**Finding a suitable formation energy among crystals of three elements**

Using PBE in VASP 6.6.1, we calculate the formation energy of 9 crystals of three elements one at a time until one reaches -1.4366 eV/atom, within 0.0600 eV/atom. For each candidate, the table below lists the mean nearest-neighbour distance obtained in earlier calculations.

| candidate | structure | mean nearest-neighbour distance (Å) |
|---|---|---|
| Zr3HfS8 | C2/m | 2.610 |
| KZn2Ga2 | P4/nmm | 2.812 |
| BSbP2 | P3m1 | 2.165 |
| TaNbSe5 | I4mm | 2.451 |
| Zn5Se2S3 | Imm2 | 2.395 |
| Hf3Ti5N8 | P4mm | 2.117 |
| AlIn2As3 | I-4m2 | 2.586 |
| Ta2Co3Ru3 | Pmmm | 2.640 |
| Ti2CN | P-3m1 | 2.147 |

For crystals of three elements, earlier results indicate that the formation energy is mostly higher where the mean nearest-neighbour distance is larger. This relation helps in choosing which candidate to try. For BSbP2, the first candidate, the calculated formation energy is 0.2175 eV/atom. As the value is too high, the next candidate should have a smaller mean nearest-neighbour distance. For Hf3Ti5N8, with 2.117 Å, the calculation gives -1.7262 eV/atom. Being below the target, this result leads us to Ti2CN, which has a larger mean nearest-neighbour distance of 2.147 Å. The calculation returns -1.1252 eV/atom. The search can be summarised briefly. Its guiding rule and the values found so far indicate a mean nearest-neighbour distance between 2.117 Å and 2.147 Å for the wanted crystal. No candidate left to try has a value in that window, and so the search concludes without a result. Across the three runs, the value nearest the mark was -1.7262 eV/atom, obtained for Hf3Ti5N8.